This search looks for the biaxial strain in its plane at which the mean nearest-neighbour distance of BiSbS3 (single layer) equals 2.7690 Å, with a tolerance of 0.0010 Å. The calculations are done with PBE in VASP 6.6.1. The accessible settings are limited to -1.6, -0.8, 0, +0.8 and +1.6 %.

Run one is made at 0 % and gives 2.7550 Å.

The value so far is too low. Since stretching a crystal usually moves its atoms apart, the next setting is +1.6 %. It gives 2.7695 Å.

This meets the tolerance. The search is complete.

Exactly 2.7690 Å would correspond, by interpolation, to about +1.545 %.